**Which of the crystals that contain antimony meets a density target**

Aim: among 12 crystals that contain antimony, find one with a density of 6.17 g/cm³, within 0.10 g/cm³. Candidates are calculated one by one with rev-vdW-DF2 in VASP 6.6.1. Each candidate's mean atomic mass is already available:

| candidate | mean atomic mass (u) |
|---|---|
| B2SbP3 (Cmcm) | 39.4 |
| VSbS3 (P3m1) | 53.8 |
| NbGe2SbTe5 (P3m1) | 110.9 |
| GaSb3Te2Se4 (Cm) | 100.6 |
| SiPbSbAs (R3m) | 108.0 |
| ScPdSb (half-Heusler) | 91.0 |
| BiSbTe2Se (C2/m) | 133.0 |
| GeSb2Te3Se (Pm) | 111.1 |
| GaB3Sb2N2 (P3m1) | 46.7 |
| Sb4SeS (P3m1) | 99.7 |
| Ga2SbCl (P-6m2) | 74.2 |
| Al2SbF (P-6m2) | 48.7 |

Among crystals that contain antimony, those with a higher mean atomic mass have mostly had a higher density in earlier results. The choice follows this trend.

For Sb4SeS, calculated first, the result is 6.01 g/cm³. Being below the target, this result points to a crystal with a higher mean atomic mass. GaSb3Te2Se4, whose mean atomic mass is 100.6 u, gives 6.00 g/cm³. The result for GaSb3Te2Se4 moved away from the target, against the rule of thumb. The mean atomic mass is not all that counts. Since the value is below the target, SiPbSbAs follows, with its higher mean atomic mass of 108.0 u. It gives 5.35 g/cm³. Against the rule of thumb, SiPbSbAs lands further from the target. The mean atomic mass alone does not decide the result. A higher mean atomic mass should raise the result. Candidate BiSbTe2Se (133.0 u) gives 6.93 g/cm³. Linear estimate from the last two results: mean atomic mass about 121.0 u. Closest remaining candidate GeSb2Te3Se (111.1 u) gives 6.17 g/cm³. This crystal is the one sought. Search complete.